## Search among crystals of space group Immm for a target band gap

Which of 15 crystals of space group Immm reaches a band gap of 1.060 eV? A deviation of up to 0.200 eV is accepted. The candidates are calculated one after the other, using HSE06@PBE in GPAW. Before these calculations, all structures were relaxed with r2SCAN. Known mean atomic masses of the candidates:

| candidate | mean atomic mass (u) |
|---|---|
| Li9BiSb2 | 43 |
| MgZn3F8 | 31 |
| HfSi3O8 | 33 |
| Cs3HF2 | 73 |
| Lu2TaNbO8 | 63 |
| CdPb2S3 | 104 |
| LiC | 9 |
| Sr2PdO3 | 55 |
| TaNb3Al4O16 | 34 |
| MgZn3Cl8 | 42 |
| Ge2PbTe3 | 123 |
| RbO | 51 |
| CsO | 74 |
| TaBi2SbO8 | 71 |
| GeSn3O8 | 46 |

The choice of candidates relies on earlier results for crystals of space group Immm. There, the band gap mostly falls as the mean atomic mass rises. Those with a higher mean atomic mass mostly have a smaller band gap.

The first calculation is for LiC. The result is 4.676 eV. Since the value is too high, TaBi2SbO8 follows. Its mean atomic mass of 71 u is higher. The calculation gives 1.540 eV. A straight line through the last two results puts the target at a mean atomic mass of about 80 u. Among those left, CsO comes nearest, at 74 u. It gives 3.373 eV. Against expectation, CsO moved the result away from the target. The mean atomic mass does not explain everything. Since the value is too high, CdPb2S3 follows. Its mean atomic mass of 104 u is higher. The calculation gives 1.087 eV. This is the crystal looked for. The search concludes.